Selecting by minimum direct gap among crystals of space group P2_1/c

My question here is which of 14 crystals of space group P2_1/c reaches a minimum direct gap of 2.3 eV, with a tolerance of 0.2 eV. I answered it by calculating candidates one after another with PBEsol in the unnamed code. I begin with the mean nearest-neighbour distance of the candidates, known from earlier calculations and given in the table below.

\begin{tabular}{lr}
\hline
candidate & mean nearest-neighbour distance (Å) \\
\hline
GeSnO4 & 1.920 \\
LuScAl2O6 & 1.848 \\
AgP2 & 2.282 \\
LiTaO3 & 1.914 \\
FeAsS & 2.222 \\
BaSnS2 & 2.695 \\
HgP4 & 2.246 \\
TiSnPb2O6 & 2.104 \\
HfS2 & 2.514 \\
MgSc2GeO6 & 1.939 \\
RbCOF3 & 1.599 \\
MoO3 & 1.769 \\
RuPSe & 2.379 \\
ZrO2 & 2.082 \\
\hline
\end{tabular}

For crystals of space group P2_1/c, previous results indicate that the minimum direct gap is mostly smaller when the mean nearest-neighbour distance is larger. This tells me which candidate to take next. For ZrO2, the first candidate, I obtain 3.6 eV. Too high. The next choice is therefore AgP2, with a larger mean nearest-neighbour distance of 2.282 Å. Its result is 0.6 eV. From the last two results, a linear estimate gives a mean nearest-neighbour distance of about 2.169 Å for the target. The candidate left with the closest mean nearest-neighbour distance is FeAsS (2.222 Å), and it gives 0.9 eV. Too low. The next choice is therefore TiSnPb2O6, with a smaller mean nearest-neighbour distance of 2.104 Å. Its result is 1.5 eV. In all, I made four runs in this search. On the evidence of those runs and of the rule by which candidates were chosen, the crystal I was seeking should have a mean nearest-neighbour distance between 2.082 Å and 2.104 Å, but no candidate left untried lies in that interval. The closest value among my results was 1.5 eV, obtained for TiSnPb2O6.